## Selecting among films with (10-10) faces that contain nitrogen a crystal with a prescribed ionisation energy

Among 11 films with (10-10) faces that contain nitrogen, one is sought whose ionisation energy equals 5.746 eV within 0.090 eV. The candidates are calculated one after the other with PBE in CP2K. Before these calculations, the structures were relaxed with PBEsol.

Earlier calculations give the following values of band gap for the candidates.

```
candidate          crystal structure                    film  band gap (eV)
Sc2AlGa3N6(10-10)               P31m                   4.9 Å           1.52
GaN(10-10)                         –  8 Å, Ga at the surface           1.66
AlN(10-10)                  wurtzite                  16.2 Å           2.84
Sc2Al3InN6(10-10)               P31m                  14.8 Å           2.11
ScGa2N3(10-10)                     –  8 Å, Sc at the surface           1.45
BN(10-10)                   wurtzite                   6.6 Å           4.58
ScAl3In2N6(10-10)               P31m                  14.8 Å           1.72
Sc2GaN3(10-10)                 P-3m1                   5.4 Å           1.99
ZrCdN2(10-10)                   R-3m                   3.8 Å           0.21
ScAlN2(10-10)                   R-3m                   4.4 Å           0.15
Ga2InN3(10-10)                     –  8 Å, In at the surface           0.32
```

The choice is guided by earlier results for films with (10-10) faces that contain nitrogen: where the band gap is larger, the ionisation energy is mostly higher as well. The first candidate is ScAlN2(10-10), whose ionisation energy comes out as 3.468 eV. As the value falls short of the target, the next candidate should have a larger band gap. This is BN(10-10), at 4.58 eV, which gives 5.803 eV. As this agrees with the target value of 5.746 eV within the tolerance, this crystal is the one sought.